Which of these 11 crystals of space group P6_3mc reaches a density of 6.2 g/cm³ within 0.3 g/cm³? Running them in turn with PBE in CP2K. Known mean atomic mass for each candidate:

```
candidate  mean atomic mass (u)
K6ZnS4                       39
GaTlBiI                     152
AlBiO4                       50
TaBC2                        54
ScNbInC                      66
TiC                          30
TaC                          96
Li2SO                        15
SiC                          20
LiCoO2                       24
SiSn                         73
```

Earlier results on crystals of space group P6_3mc: mean atomic mass and density mostly rise together. A higher mean atomic mass usually means a higher density. This guides which candidate to try.

Began with LiCoO2, which gives 4.9 g/cm³. Too low a result points to a higher mean atomic mass, and K6ZnS4, at 39 u, is calculated next, yielding 2.2 g/cm³. K6ZnS4 breaks the trend. Cannot rely on mean atomic mass alone. Search goes on. Under target, so higher mean atomic mass next. Candidate TaC, mean atomic mass 96 u. Result: 11.5 g/cm³. From the last two results, a straight line points to a mean atomic mass of about 64 u. Ran ScNbInC (66 u): 6.5 g/cm³. This crystal is the one we wanted. Search done after four runs.